SiGeSn2O8 (Pmmm): finding the biaxial strain in the (100) plane that gives a chosen mean nearest-neighbour distance

The task is to find the biaxial strain in the (100) plane that gives SiGeSn2O8 (Pmmm) a mean nearest-neighbour distance of 1.9249 Å, to within 0.0020 Å. The mean nearest-neighbour distance is calculated with rigid-ion Morse in LAMMPS. Runs are possible at -1, 0, +1 and +2 % and at no other setting.

At +2 %, the calculation yields 1.9320 Å. At this stage the value is too high. Because stretching a crystal usually moves its atoms apart, the search moves to +1 %. The result is 1.9252 Å. The result falls within the tolerance around the target. The search is complete after two runs.